### Worked example: searching crystals that contain oxygen for a given volume per atom

The task is to find, among 11 crystals that contain oxygen, a crystal whose volume per atom is 12.61 Å³ within 0.20 Å³. Each candidate is computed in turn with PBE+U in VASP.

The table gives the known mean atomic mass of the candidates.

```
candidate            mean atomic mass (u)
Rb2TaVO6 (C2/m)                     49.88
VFeRuO6 (P4_2nm)                    33.76
LiLa4CoO8 (Cmmm)                    53.54
CsNaNiO2 (C2/m)                     49.32
Ca2ZrVO6 (P-1)                      31.83
SrMnTlO3 (Cmce)                     65.82
CaCr2CdO6 (Pmc2_1)                  35.25
Sr2Ti4Cr2O13 (C2/m)                 32.32
Nd3HfFe5O14 (P321)                  48.45
V6PbO15 (Cm)                        34.22
Cd2Ni2OF6 (Fd-3m)                   42.93
```

To guide the choice, we use a trend from earlier results for crystals that contain oxygen: those with a higher mean atomic mass mostly have a larger volume per atom. To start, we take SrMnTlO3, which gives 16.95 Å³. Too high, then. Next is Nd3HfFe5O14, whose mean atomic mass of 48.45 u is lower, and it yields 13.52 Å³. From a linear estimate, the target corresponds to a mean atomic mass near 43.84 u. The closest remaining crystal is Cd2Ni2OF6, at 42.93 u, and its result is 12.70 Å³. This is the crystal we were looking for, so the search ends.